### Matching a target minimum direct gap within a set of crystals that contain antimony

We search 17 crystals that contain antimony for a minimum direct gap of 1.0 eV, within 0.1 eV, and calculate the minimum direct gap for one candidate at a time with HSE06 in VASP. The crystal structures come from an earlier relaxation with r2SCAN.

Before the search, we collect the known mean atomic mass of every candidate in a table.

\begin{tabular}{lrr}
\hline
candidate & structure & mean atomic mass (u) \\
\hline
Sb2SeO2 & I4/mmm & 71 \\
AlGa4Sb2As3 & R3m & 77 \\
Al5SbAs3P & Cm & 51 \\
CdSb & Pbca & 117 \\
Al4SbAs3 & Amm2 & 57 \\
Ga4InSb5 & R3m & 100 \\
Be2GeSnSb4 & I-4 & 87 \\
Al2InSbP2 & Cm & 59 \\
Al2GaIn2Sb5 & R3m & 96 \\
In3CuSb2Se2 & P-4m2 & 101 \\
AlIn2SbP2 & Imm2 & 73 \\
AlHgSbS & R3m & 95 \\
SrCuSb & P6\_3/mmc & 91 \\
Ga2InSb3 & I-4m2 & 103 \\
MgSb2O6 & P4\_2/mnm & 40 \\
GaIn3Sb4 & Pmm2 & 113 \\
AlGa3Sb2As2 & Cmm2 & 79 \\
\hline
\end{tabular}

Earlier results for crystals that contain antimony show that those with a higher mean atomic mass mostly have a smaller minimum direct gap. I use this to guide the choice. The search opens with Sb2SeO2, which gives 1.6 eV. Because the result is too high, we move to a higher mean atomic mass and choose SrCuSb (91 u). Its result is 1.0 eV. That is close enough to 1.0 eV, and the search ends with this crystal.